You want to know what biaxial strain in the (100) plane brings the volume per atom of SnS (Cmcm) to 22.66 Å³, give or take 0.02 Å³. I find out with PBEsol in Quantum ESPRESSO 7.5. I can run the calculations at -1.5, -1, -0.5 and 0 % and at no other settings.

Starting at 0 %, I get a value of 22.95 Å³. At this point the result is too high, and stretching a crystal usually gives it more volume. That points to −1 %, and the run there gives 22.66 Å³. This meets the target 22.66 Å³ within the tolerance, so no further runs are needed.